Finding the strain along [001] under uniaxial stress that gives SiGeSn (Pmm2) a chosen volume per atom

For SiGeSn (Pmm2), we search for the strain along [001] under uniaxial stress that brings the volume per atom to 25.30 Å³, allowing a deviation of 0.02 Å³. All runs use PBEsol in VASP. Only the following settings are available for runs: -1.5, -0.75, 0, +0.75 and +1.5 %.

At 0 %, the starting point, the result is 25.36 Å³.
At this stage the value is too high. Physics helps with the next step: stretching a crystal usually gives it more volume. We therefore choose -1.5 %, which gives 25.21 Å³.
Drawing a straight line through the last two results, we expect the target near -0.60 %. We run at -0.75 %, the closest setting available, and obtain 25.29 Å³.
We have reached the target of 25.30 Å³ within the tolerance, which ends the search.